Here the question is which of 10 crystals of space group R-3m reaches a Fermi velocity of 7.0 ×10⁵ m/s within 0.2 ×10⁵ m/s, answered by calculating one candidate at a time with LDA in CP2K. Structural relaxation had been carried out separately with PBE, prior to the calculations reported here. For each candidate, the known mean atomic mass is given in the following table.

```
candidate  mean atomic mass (u)
TiAlC2                    24.72
Ti2PN                     35.18
Zr2CN                     52.12
AlInBi2                  139.94
FeCo                      57.39
Ni2H                      39.46
GaInP2                    61.62
CrMoC2                    42.99
AlNi                      42.84
MgFeO2                    28.04
```

Among crystals of space group R-3m, a higher mean atomic mass has mostly gone with a higher Fermi velocity in earlier results, and the choice of candidates follows this trend. First in line is MgFeO2, yielding 1.9 ×10⁵ m/s. Since the value falls short, a candidate with a higher mean atomic mass comes next. That is GaInP2 (61.62 u), which gives 7.0 ×10⁵ m/s. Hence this crystal is the one being looked for, and no further candidates need to be examined.